Finding the pressure that gives AlGa2B3N6 (R3) a target effective electron mass

The task is to find the pressure that gives AlGa2B3N6 (R3) an effective electron mass of 0.40 mₑ, to within 0.01 mₑ. The runs use LDA in CP2K 2026.2. All structures were taken after a relaxation with rev-vdW-DF2. Calculations are available only at the following settings: 0, 1.5, 3 and 6 GPa.

At 0 GPa, the result is 0.50 mₑ. Starting at an extreme setting gave a value above the target. The remaining candidates therefore all lie on one side, and 1.5 GPa is tried next. The result is 0.44 mₑ. Drawing a straight line through the last two results puts the target near 2.5 GPa. At the nearest setting, 3 GPa, the result is 0.39 mₑ. Here the result meets the tolerance, and the search ends.